The following question is considered: at which biaxial strain in the (010) plane is a mean nearest-neighbour distance of 2.7909 Å obtained for Ca3In2As4 (Pnnm), within 0.0040 Å? It is answered by calculations with PBEsol in VASP 6.6.1. The settings open to calculation are restricted to -3, -1.5, 0, +1.5 and +3 %.

A first calculation is made at 0 %, giving 2.7547 Å. The value obtained so far is too low. Since stretching a crystal usually moves its atoms apart, the next run is made at +3 %, which gives 2.7902 Å. The tolerance is thereby met, and no further runs are needed.